The task: among 10 films that contain zirconium, find one with a density of states near the Fermi level of 1.04 states/eV per atom, within 0.02 states/eV per atom. Each candidate takes a PBE calculation in VASP, run one after another.

The table below lists the mean nearest-neighbour distance of every candidate, taken from earlier calculations.

| candidate | crystal structure | film | mean nearest-neighbour distance (Å) |
|---|---|---|---|
| ZrTa5C6(100) | C2/m | 14.4 Å | 2.196 |
| ZrTiSi2(100) | – | 7 Å, Zr at the surface | 2.678 |
| ZrTiCoSi2(100) | I-4m2 | 5.7 Å | 2.462 |
| Cs2ZrAsP(100) | Immm | 7.8 Å | 2.944 |
| ZrTaNb2Tc4(110) | – | 9 Å, Zr at the surface | 2.681 |
| Zr2Fe3Rh5(110) | – | 11 Å, Zr at the surface | 2.599 |
| Zr4CuHg(101) | P4/mmm | 6.2 Å | 2.905 |
| ZrSi2(001) | Cmcm | 5.5 Å | 2.543 |
| Zr2AlN(10-10) | P6_3/mmc | 5.6 Å | 2.348 |
| Zr2CuOs(110) | P4/mmm | 6.9 Å | 2.748 |

For films that contain zirconium, earlier results suggest that the density of states near the Fermi level is mostly higher when the mean nearest-neighbour distance is larger. We let this guide the search.

1. First comes Zr2AlN(10-10): 0.76 states/eV per atom.
2. The result is below the target, so we move to a larger mean nearest-neighbour distance. The crystal Zr2Fe3Rh5(110), at 2.599 Å, gives 1.04 states/eV per atom.

This is the crystal we were looking for.